**Matching a target density in GdGa8Ru4 (I4/mmm) through the biaxial strain in the (001) plane**

Here the goal is a density of 9.085 g/cm³ for GdGa8Ru4 (I4/mmm), within 0.020 g/cm³, and the setting to vary is biaxial strain in the (001) plane. All runs use PBEsol in VASP 6.6.1. The available runs are at -1.5, 0, +1.5 and +3 %, and computing at any other setting was not possible.

First try: 0 %, which gives 9.209 g/cm³.
So far the result is too high, and stretching a crystal usually lowers its density. That points to +3 %, and running it gave 9.013 g/cm³.
A straight line through the last two runs reaches the target at about +1.9 %. The nearest available setting is +1.5 %, which gives 9.088 g/cm³.
Close enough: the result is within tolerance, and three runs were needed in total.